**Identifying a crystal with a required Fermi velocity among crystals that contain manganese**

We sought, among 14 crystals that contain manganese, a crystal with a Fermi velocity of 5.90 ×10⁵ m/s, within 0.10 ×10⁵ m/s. The Fermi velocity was calculated for one candidate at a time with PBEsol in SIESTA. The following table lists, for each candidate, the mean nearest-neighbour distance established in earlier calculations.

```
candidate          mean nearest-neighbour distance (Å)
MnCoPt2 (P3m1)                                    2.55
MnPt (P4/mmm)                                     2.68
MnFe2Co (P3m1)                                    2.38
MnFeNiPt (P4mm)                                   2.53
MnFePd2 (I-4m2)                                   2.65
MnRhBiAs (P3m1)                                   2.58
MnAu (CsCl type)                                  2.74
MnFe2Co (Pmmm)                                    2.42
Mn2CoAu (P4/mmm)                                  2.57
MnFeNiPd (P4mm)                                   2.52
Mn2TeSe (P3m1)                                    2.59
MnNi2Sn (Heusler)                                 2.59
MnCoPtRu (P4mm)                                   2.54
MnAg3 (Cmmm)                                      2.83
```

Among crystals that contain manganese, a larger mean nearest-neighbour distance has in earlier results mostly gone with a higher Fermi velocity. The selection of candidates was guided accordingly. For MnAu, taken first, the result is 6.42 ×10⁵ m/s. As the result exceeds the target, we turned to MnPt, whose mean nearest-neighbour distance is smaller (2.68 Å). The calculated value is 5.90 ×10⁵ m/s. Its value matches the target of 5.90 ×10⁵ m/s within the tolerance, so this is the crystal being looked for.